## Adjusting the pressure to obtain a chosen lattice parameter a for CoBiO3 (P4mm)

The aim of this part is to find the pressure at which the lattice parameter a of CoBiO3 (P4mm) reaches 3.667 Å, to within 0.002 Å, using PBEsol calculations in VASP. Only the settings 0, 5, 10 and 15 GPa were available for the runs.

I started with a run at 0 GPa, which gives 3.680 Å. Physics gives a clear hint here: pressure usually shortens the lattice parameters. With the value too high, the next setting to try was 5 GPa, and it produced 3.671 Å.

Since the last change moved the value the right way but not far enough, I went further to 10 GPa, where the result is 3.659 Å. Neither 5 GPa nor 10 GPa meets the tolerance, although the target of 3.667 Å lies between their results and the two settings are neighbours. The closest result is 3.671 Å, from 5 GPa. Drawing a straight line between both results gives about 6.7 GPa for the target.

All the runs discussed so far are summarised below in the sequence in which they were performed.

| pressure (GPa) | a (Å) |
|---|---|
| 0 | 3.680 |
| 5 | 3.671 |
| 10 | 3.659 |